Calculations with PBE in VASP are used to find which of 13 point defects in crystals that contain tellurium has a change in volume per atom of -0.9 %. Candidates are taken one by one, and a deviation of up to 0.1 % is accepted.

Previous calculations provide the distance to the site's neighbours for all candidates:

| candidate | crystal structure | defect | mean distance to neighbours (Å) |
|---|---|---|---|
| ZnHgTeSe | Pmm2 | As-doped, cell of 32 atoms | 2.524 |
| Cd3Te2Se | Imm2 | Sb-doped, cell of 30 atoms | 2.791 |
| Zn3CdTeSe3 | Pmm2 | S-doped, cell of 32 atoms | 2.495 |
| MgTe | wurtzite | Br-doped, −0.5% biaxial strain in the (0001) plane, cell of 36 atoms | 2.836 |
| GeSnTeSe | R3m | 14.3% Br | 3.167 |
| NaBiTe2 | R-3m | Sn-doped, cell of 28 atoms | 3.118 |
| Hg2TeSe | R3m | Cu-doped, cell of 28 atoms | 2.513 |
| Pb2TeSe | R-3m | P-doped, cell of 28 atoms | 2.960 |
| HgCdTe2 | P-4m2 | Au-doped, cell of 32 atoms | 2.750 |
| HgZnTe2 | P3m1 | 11.1% Ga | 2.812 |
| MgCdTe2 | P-4m2 | S-doped, cell of 32 atoms | 2.573 |
| Cd4Te3Se | P-43m | 8.33% Bi | 2.878 |
| MgCd2Te3 | P3m1 | As-doped, cell of 24 atoms | 2.642 |

The search relies on a trend seen in earlier results for point defects in crystals that contain tellurium. Those with a larger distance to the site's neighbours mostly have a larger change in volume per atom.

Sb-doped Cd3Te2Se is calculated first. The result is 1.1 %. The value lies above the target, so the next candidate needs a smaller distance to the site's neighbours. S-doped Zn3CdTeSe3, with 2.495 Å, gives -0.9 %. That matches the target of -0.9 %, so this is the crystal sought. The search stops here.